# Screening crystals that contain cadmium for a target formation energy

We search 13 crystals that contain cadmium for a formation energy of -2.91 eV/atom, within 0.10 eV/atom, with one r2SCAN+rVV10 calculation in the unnamed code per candidate. The volume per atom of each candidate, known from earlier calculations, is listed below.

| candidate | structure | volume per atom (Å³) |
|---|---|---|
| CdPbSe2 | P-6m2 | 34.53 |
| CdCuPb2O4 | I4mm | 16.63 |
| CdPd5Se | P4/mmm | 16.15 |
| Hf2Cd | I4/mmm | 21.26 |
| Mg2ZnCd3Se5S | P3m1 | 26.03 |
| Mg2ZnCdSe4 | P4/mmm | 20.60 |
| La2MnCdO6 | R-3 | 12.76 |
| Cd4Bi2O | I4/mmm | 23.33 |
| CdS | wurtzite | 25.04 |
| MgCd3Cu2O6 | P31m | 13.67 |
| MgZn3Cd2O6 | R3 | 13.02 |
| CaCdSi2O6 | C2/c | 12.03 |
| V2Cd2O7 | C2/m | 13.87 |

Among crystals that contain cadmium, a larger volume per atom has mostly gone with a higher formation energy in earlier results. The choice is guided by this. For the first candidate, MgCd3Cu2O6, the formation energy is -1.17 eV/atom. A smaller volume per atom should lower the result, so CaCdSi2O6 (12.03 Å³) is calculated next, giving -2.85 eV/atom. CaCdSi2O6 meets the target with -2.85 eV/atom, after two runs.